The aim is to find the strain along [11-20] under uniaxial stress at which SrBi2O6 (P-31m) has an onset of strong absorption of 3.185 eV, within 0.006 eV. The onset of strong absorption is calculated with mBJ in VASP. Structural relaxation was done separately, with r2SCAN, before these calculations. Calculations are available only at 0, +1, +2 and +3 %.

A first calculation at 0 % gives 3.274 eV. With the extreme setting already giving too high a value, only settings in one direction are left to test. Next is +2 %, with a result of 3.189 eV. The result lies within the tolerance, so the search stops here.